A search through crystals that contain gallium for a wanted value of volume per atom

The task is to find, among 9 crystals that contain gallium, one whose volume per atom is 12.44 Å³ to within 0.60 Å³. Each candidate is calculated in turn with PET-OMat-S in UPET. The mean atomic mass is already known for every candidate, as listed below.

| candidate | structure | mean atomic mass (u) |
|---|---|---|
| SrZrGa2Pb2 | Amm2 | 122.1 |
| Nb2GaRh | Pmmm | 89.6 |
| Al2GaCo2Pt | Cmmm | 72.8 |
| SrAl2Ga2 | C2/m | 56.2 |
| YGaN2 | P3m1 | 46.7 |
| Al2Ga2Sb3P | Cmm2 | 73.7 |
| Al3GaB2As6 | Cm | 51.8 |
| Sc2AlGaN4 | Pm | 30.3 |
| TiMnGa2 | Cmmm | 60.6 |

We can be guided by a trend seen before in crystals that contain gallium: those with a higher mean atomic mass mostly have a larger volume per atom. A calculation for SrAl2Ga2 comes first and yields 22.08 Å³. The result is above the target. The next candidate should have a lower mean atomic mass, so we take Sc2AlGaN4 (30.3 u) and obtain 12.76 Å³. That matches the target of 12.44 Å³, and the search is complete.